The question is which of 13 crystals that contain tantalum has a density of states near the Fermi level of 0.52 states/eV per atom, within 0.03 states/eV per atom. The density of states near the Fermi level is calculated for one candidate at a time with PBEsol in VASP 6.6.1.

Values of volume per atom known from earlier calculations are listed below for each candidate:

```json
[
  {"candidate": "Ta3Cr5", "structure": "P4/mmm", "volume per atom (Å³)": 13.6},
  {"candidate": "TaFeSn2O6", "structure": "Fm-3m", "volume per atom (Å³)": 12.5},
  {"candidate": "TaWSi", "structure": "Ima2", "volume per atom (Å³)": 15.1},
  {"candidate": "TaV2WC4", "structure": "C2/m", "volume per atom (Å³)": 9.7},
  {"candidate": "Ta3Ge5", "structure": "P4/mmm", "volume per atom (Å³)": 16.5},
  {"candidate": "TiTaRe2", "structure": "P4mm", "volume per atom (Å³)": 15.4},
  {"candidate": "ScTaGeO", "structure": "P-6m2", "volume per atom (Å³)": 14.2},
  {"candidate": "Ti2TaC2N", "structure": "I4mm", "volume per atom (Å³)": 10.1},
  {"candidate": "TaNbMo4", "structure": "Cmmm", "volume per atom (Å³)": 16.0},
  {"candidate": "Ta3Nb3Zn4", "structure": "Amm2", "volume per atom (Å³)": 16.2},
  {"candidate": "Ta3Nb3Si2", "structure": "R32", "volume per atom (Å³)": 16.3},
  {"candidate": "TaNb3C2N2", "structure": "Pmm2", "volume per atom (Å³)": 10.9},
  {"candidate": "TiTa", "structure": "P3m1", "volume per atom (Å³)": 17.4}
]
```

The choice was guided by a trend seen in earlier results for crystals that contain tantalum: a larger volume per atom mostly comes with a higher density of states near the Fermi level.

1. The search begins with Ta3Cr5. Its density of states near the Fermi level comes out as 0.61 states/eV per atom.
2. Too high a value is obtained, so the search moves to a smaller volume per atom. TaNb3C2N2, at 10.9 Å³, gives 0.54 states/eV per atom.

This crystal is thus the one that was sought, found after two runs.